**Ag2I3 (R-3c): density of states near the Fermi level against pressure**

We look for the pressure that brings the density of states near the Fermi level of Ag2I3 (R-3c) to 1.10 states/eV per atom. A deviation of 0.02 states/eV per atom is allowed. The method is PBE+D3(BJ), in CP2K 2026.2. Before these calculations, the structures were relaxed with PBE. The choice of setting is limited to 0, 2, 4 and 8 GPa.

The calculation at 0 GPa comes first. It gives 1.14 states/eV per atom.

Run one used an end setting and came out too high. That leaves settings on one side only. Next is 2 GPa, which gives 1.04 states/eV per atom. No setting meets the target. The settings 0 GPa and 2 GPa are neighbours, and 1.10 states/eV per atom lies between their results. Neither is close enough. The nearest is 0 GPa, which gives 1.14 states/eV per atom. Linear interpolation puts the target at about 0.8 GPa.